We want the density of LaScAl2O6 (Imm2) to come to 5.56 g/cm³, give or take 0.01 g/cm³, and we look for the biaxial strain in the (001) plane that does this. Each run is a PBEsol calculation in VASP. The available settings are -1.6, -0.8, 0, +0.8 and +1.6 %, and no others can be used for a run.

The first run, at 0 %, gives 5.43 g/cm³.

The value so far is too low. Since stretching a crystal usually lowers its density, the next run uses -0.8 %, which gives 5.49 g/cm³.

From the last two runs, a straight line suggests -1.73 %. We take the nearest available setting, -1.6 %, and obtain 5.55 g/cm³.

With this, we are within the tolerance of the target, and no further runs are needed.